Which of 10 crystals that contain fluorine has a band gap of 8.13 eV, within 0.30 eV? The band gap is calculated with PBE in FLEUR MaX-R8.1, one candidate at a time. These calculations start from structures that had already been relaxed with PBEsol.

To guide the search, we use the mean atomic mass of each candidate, which is already available:

| candidate | mean atomic mass (u) |
|---|---|
| NaZnF3 (cubic perovskite) | 29.1 |
| NaLi4F5 (I4/mmm) | 14.6 |
| CsHgF3 (cubic perovskite) | 78.1 |
| Nb2F (Fmmm) | 68.3 |
| MgCdF4 (Cmmm) | 35.5 |
| BaPbF6 (R-3m) | 57.3 |
| Li4CuF5 (I4/mmm) | 18.6 |
| CaMgF4 (P4/mmm) | 23.4 |
| K2TlAgF6 (Fm-3m) | 50.4 |
| Mg4H7F (Amm2) | 10.3 |

Among crystals that contain fluorine, a higher mean atomic mass mostly goes with a smaller band gap, according to earlier results. This helps us choose the next candidate.

Starting with BaPbF6, we find a band gap of 3.08 eV. The result is below the target. The next candidate should have a lower mean atomic mass, so we take NaLi4F5 (14.6 u) and obtain 7.97 eV. That matches the target of 8.13 eV, and the search is complete.